The aim is to find the biaxial strain in the (001) plane at which the band gap of TiO2 (I4_1/amd) reaches 2.51 eV, within 0.02 eV. This is determined from PBEsol+U calculations in Quantum ESPRESSO. Only the following settings can be computed: -2, -1, 0, +1 and +2 %.

Starting at 0 %, the result is 2.42 eV. Too low so far. To find out which way to go, a second run is made at −1 %, with the result 2.50 eV. This is within the tolerance, and the search ends here.